The biaxial strain in the (0001) plane is sought at which LaSb5O12 (R-3m) has an in-plane stress of 5.54 GPa, within 0.60 GPa, using calculations with PBEsol in VASP 6.6.1. No settings other than -2.4, -1.2, +1.2 and +2.4 % were accessible to the calculations.

A first calculation at -1.2 % gives -3.06 GPa. The result is too low, and because more stretching needs more tensile stress, the search moves to +1.2 %, where the value is 2.82 GPa. By a linear estimate from the last two runs, the target lies at about +2.3 %. The nearest setting, +2.4 %, yields 5.40 GPa. This lies within the tolerance, and the search ends after three runs.

Each run described above appears in the table below, in the order carried out.

```
strain (%)  in-plane stress (GPa)
-1.2                        -3.06
1.2                          2.82
2.4                          5.40
```